## Adjusting the pressure to set the volume per atom of BaZrAl2O6 (R32)

At which pressure does the volume per atom of BaZrAl2O6 (R32) reach 10.927 Å³, within 0.020 Å³? Calculations with PBE in VASP answer this. For this question the available settings are 0, 2, 4 and 6 GPa, and the answer must be drawn from among them.

At 2 GPa, the starting point, the result is 11.072 Å³. The value so far is too high. Since pressure lowers the volume per atom, the next setting lies on the side that corrects this, and it is 6 GPa. It gives 10.819 Å³.

A straight line through the last two points meets the target at about 4.3 GPa. The nearest available setting, 4 GPa, yields 10.941 Å³. This is close enough to the target, and no further run is needed.